The task is to find a Fermi velocity of 2.252 ×10⁵ m/s, within 0.100 ×10⁵ m/s, among 11 crystals that contain arsenic. Candidates are calculated one at a time using PBE in CP2K. The crystal structures had been relaxed with PBEsol before these calculations.

For every candidate, the mean atomic mass is known beforehand and given below.

```
candidate	structure	mean atomic mass (u)
In2AsN	P3m1	79.6
VCrAs2	P-3m1	63.2
ZnGeAs2	R3m	72.0
ZnCoAsBr	R3m	69.8
VAs	NiAs type	62.9
AlWAs	I4mm	95.2
Fe2AsBr	P-6m2	66.6
GaCuPtAs	P3m1	100.8
MnPd2As	Heusler	85.7
CaHfAsBr	Pmm2	93.3
ZnRuAs2	R3m	79.1
```

Among crystals that contain arsenic, a higher mean atomic mass has mostly gone with a higher Fermi velocity in earlier results, and the search uses this as a guide.

We begin with GaCuPtAs, which gives 6.978 ×10⁵ m/s.

Since the value is above the target, we turn to VAs, with a lower mean atomic mass of 62.9 u. It returns 2.193 ×10⁵ m/s.

That meets the target of 2.252 ×10⁵ m/s within the tolerance. The search ends here, after two runs.